### Searching crystals that contain selenium for a target density

Calculations with r2SCAN+rVV10 in VASP 6.6.1 are run on one candidate at a time to find which of 16 crystals that contain selenium has a density of 6.761 g/cm³, within 0.100 g/cm³.

The following table lists the candidates together with their mean atomic masses, which were available beforehand.

| candidate | structure | mean atomic mass (u) |
|---|---|---|
| Zn4SeS3 | P-43m | 54.58 |
| Ge2BiSb3Se8 | Pm | 96.52 |
| WMo3TeSe3S4 | Pm | 80.37 |
| HfPtSe2S2 | P-3m1 | 99.27 |
| MoTeSe | P6_3mc | 100.84 |
| GeSb2Te3Se | Pm | 111.13 |
| Hf2Se3S | P-3m1 | 104.33 |
| Pb2SeS | P4mm | 131.36 |
| HgCdSe2 | P3m1 | 117.74 |
| Mg8Se5S3 | I4/mmm | 42.84 |
| ScSe | NiAs type | 61.96 |
| Sn4TeSe3S4 | Pm | 80.63 |
| GaIn3Se2S2 | P3m1 | 79.53 |
| Mo2TeSe3 | P3m1 | 92.74 |
| HfMoTeSe3 | P3m1 | 106.49 |
| W2Te2SeS | P3m1 | 122.32 |

Earlier results for crystals that contain selenium show that those with a higher mean atomic mass mostly have a higher density, and this guided the choice of candidates. Calculating GaIn3Se2S2 first yields a density of 4.940 g/cm³. Since the value lies below the target, the search moves to a higher mean atomic mass and takes GeSb2Te3Se (111.13 u), which yields 6.165 g/cm³. A straight line through the last two results puts the target at a mean atomic mass of about 126.50 u. Of the candidates left, W2Te2SeS comes closest, with 122.32 u, and gives 9.118 g/cm³. Drawing a straight line through the two most recent results places the target near a mean atomic mass of 113.39 u. The nearest remaining candidate is HgCdSe2 (117.74 u), which yields 6.757 g/cm³. This crystal is the one that was looked for, and the search stopped here.